Which of 12 crystals of space group Cmcm has a band gap on the k-point mesh of 2.35 eV, within 0.10 eV? We answer this by calculating the band gap on the k-point mesh of one candidate after another with PBE+U in VASP. Gaps under 0.1 eV are given as zero.

Below, each candidate is listed with its known mean atomic mass.

\begin{tabular}{lr}
\hline
candidate & mean atomic mass (u) \\
\hline
MnAg6O5 & 65.2 \\
Gd3SbO7 & 64.1 \\
V2AlF9 & 25.0 \\
BaMn2O4 & 44.5 \\
GdGaNi2Si2 & 66.8 \\
VCrCdO4 & 39.9 \\
RbHfFeF7 & 45.3 \\
ZrCo2O5 & 36.1 \\
LiNi2AgF6 & 34.6 \\
Mg2FeOF4 & 24.6 \\
GdFe6SiGe5 & 68.0 \\
EuGa3Pd & 93.5 \\
\hline
\end{tabular}

Earlier results for crystals of space group Cmcm link a higher mean atomic mass to a smaller band gap on the k-point mesh in most cases, and the candidates are chosen accordingly.

For GdFe6SiGe5, the first candidate, the band gap on the k-point mesh comes out as 0.00 eV.

The value is too low. We therefore turn to ZrCo2O5, whose mean atomic mass is lower at 36.1 u, and obtain 1.17 eV.

This is below the target, so a crystal with a lower mean atomic mass is next: Mg2FeOF4, with 24.6 u. It gives 3.11 eV.

The linear estimate from the last two results places the target near a mean atomic mass of 29.1 u. The closest remaining candidate is V2AlF9, at 25.0 u, which yields 2.32 eV.

This crystal meets the target, and no further candidates are examined.